Our question: which of 12 crystals that contain gallium has a formation energy of −0.9285 eV/atom, within 0.0600 eV/atom? We calculate the formation energy for one candidate at a time, with PBEsol in VASP.

From earlier calculations, we have the following values of mean nearest-neighbour distance.

<table>
<tr><th>candidate</th><th>structure</th><th>mean nearest-neighbour distance (Å)</th></tr>
<tr><td>GaN</td><td>WC type</td><td>2.16</td></tr>
<tr><td>YAl2GaN4</td><td>P3m1</td><td>1.95</td></tr>
<tr><td>AlGaIn2Sb4</td><td>R3m</td><td>2.70</td></tr>
<tr><td>AlGaTlSb3</td><td>Imm2</td><td>2.70</td></tr>
<tr><td>Ga2AsP</td><td>F-43m</td><td>2.38</td></tr>
<tr><td>GaW3C</td><td>Pm-3m</td><td>2.23</td></tr>
<tr><td>AlGa3Sb2As2</td><td>P3m1</td><td>2.51</td></tr>
<tr><td>GaBiSbP</td><td>Pmm2</td><td>2.61</td></tr>
<tr><td>Ga7As6P</td><td>R3m</td><td>2.43</td></tr>
<tr><td>YSc2Ga3N6</td><td>C2/m</td><td>2.08</td></tr>
<tr><td>Ga7Mo</td><td>Fm-3m</td><td>2.82</td></tr>
<tr><td>Gd2AlGaO6</td><td>C2/m</td><td>2.00</td></tr>
</table>

In earlier results for crystals that contain gallium, mean nearest-neighbour distance and formation energy mostly rise together. So we pick candidates by their mean nearest-neighbour distance.

1. The first candidate is Ga7As6P. Its formation energy comes out at −0.3218 eV/atom.
2. Too high, so the next pick has a smaller mean nearest-neighbour distance. That is GaW3C, at 2.23 Å, and it comes out at 0.2831 eV/atom.
3. With GaW3C, we got further from the target, not closer. The rule of thumb failed here. Other factors matter besides the mean nearest-neighbour distance. The search continues. Since the value exceeds the target, the next candidate should have a smaller mean nearest-neighbour distance. This is YAl2GaN4, at 1.95 Å, which yields −1.1584 eV/atom.
4. Fit a straight line to the last two points. The target falls at a mean nearest-neighbour distance of roughly 1.99 Å. We pick Gd2AlGaO6 (2.00 Å), the nearest one left. We get −2.9361 eV/atom.
5. Gd2AlGaO6 did not behave as the rule of thumb predicts. Its result lies further from the target. So more than the mean nearest-neighbour distance is at play. On to the next step. With the result below the target, the search moved to GaN, whose mean nearest-neighbour distance is larger at 2.16 Å, and obtained 0.2995 eV/atom.
6. From a straight line through the last two results, we expect the target near a mean nearest-neighbour distance of 2.10 Å. Among those left, YSc2Ga3N6 is nearest, with 2.08 Å. There we get −0.9520 eV/atom.

This crystal meets the target, −0.9285 eV/atom, and we stop after six runs.